### Searching crystals of space group P3m1 for a chosen minimum direct gap

The target is a minimum direct gap of 0.731 eV, within 0.100 eV, and the candidates are 12 crystals of space group P3m1. Calculations with G0W0@PBE in VASP are run for one of them at a time. The structures used here were not relaxed with the same method. They had been relaxed earlier with r2SCAN.

For every candidate we already have the mean atomic mass, and the table gives it.

| candidate | mean atomic mass (u) |
|---|---|
| MgZn3O4 | 35.56 |
| B2PN | 16.65 |
| AlIn2As3 | 80.23 |
| Si3Ge | 39.22 |
| Ga3AlN4 | 36.52 |
| InAlN2 | 42.45 |
| Al2SbAs | 62.66 |
| Al2GaAs3 | 58.08 |
| GaBN2 | 27.14 |
| MgZn2Se2S | 57.51 |
| YAlBN3 | 28.12 |
| AlGaBN3 | 24.92 |

In earlier results for crystals of space group P3m1, the mean atomic mass and the minimum direct gap mostly move in opposite directions: a higher mean atomic mass tends to come with a smaller minimum direct gap. This informs which candidate we take.

First we calculate YAlBN3 and obtain 2.849 eV. Too high. The next candidate, MgZn2Se2S, has a higher mean atomic mass of 57.51 u and gives 2.724 eV. We are above the target, so we move to a higher mean atomic mass and take Al2SbAs (62.66 u). The result is 1.257 eV. That is too high, so we turn to a crystal with a higher mean atomic mass: AlIn2As3, whose mean atomic mass is 80.23 u. It gives 0.771 eV. With this crystal the target of 0.731 eV is met, and the search ends after four runs.